Tuning the minimum direct gap of WMoO6 (Amm2) by shear strain between [010] and [001]

At which shear strain between [010] and [001] the minimum direct gap of WMoO6 (Amm2) reaches 1.565 eV, within 0.005 eV, is determined below by a series of AM05 calculations in Quantum ESPRESSO 7.5. The calculations used structures previously relaxed with PBE. The available runs are restricted to the settings 0, +1.12, +2.25 and +3.38 %.

The search starts at 0 %, where the result is 1.638 eV. Because the initial run was made at the extreme setting and its value was too high, the search could continue in one direction only. At +2.25 % the value is 1.565 eV. With this result the target of 1.565 eV is met within the tolerance, and the search ends.